**Selection from crystals of space group R3m that contain selenium by bulk modulus**

Among 12 crystals of space group R3m that contain selenium, one with a bulk modulus of 22.32 GPa, within 1.00 GPa, was sought. Each candidate was calculated in turn with SevenNet-0 in SevenNet. Values of the mean nearest-neighbour distance from earlier calculations are given below for all candidates.

\begin{tabular}{lr}
\hline
candidate & mean nearest-neighbour distance (Å) \\
\hline
GaAuTeSe & 2.54 \\
Zn3CdSeS3 & 2.41 \\
MgZnCd2Se4 & 2.58 \\
AlAuTeSe & 2.52 \\
Mg2Zn3Se2S3 & 2.41 \\
ZnCd3Te3Se & 2.67 \\
BaPbSeS & 3.13 \\
Na2Li2TeSe & 2.86 \\
InAuTeSe & 2.67 \\
AlAuSe2 & 2.48 \\
MgZnSe2 & 2.51 \\
Zn5Te4Se & 2.62 \\
\hline
\end{tabular}

Previous results for crystals of space group R3m that contain selenium indicated that the bulk modulus mostly fell as the mean nearest-neighbour distance rose, those with a larger mean nearest-neighbour distance having a lower bulk modulus. The search followed this.

InAuTeSe came first and gave a bulk modulus of 24.04 GPa.

This was too high, so a crystal with a larger mean nearest-neighbour distance came next: Na2Li2TeSe, whose mean nearest-neighbour distance was 2.86 Å. It gave 22.29 GPa.

This crystal met the target within the tolerance, so the search ended here.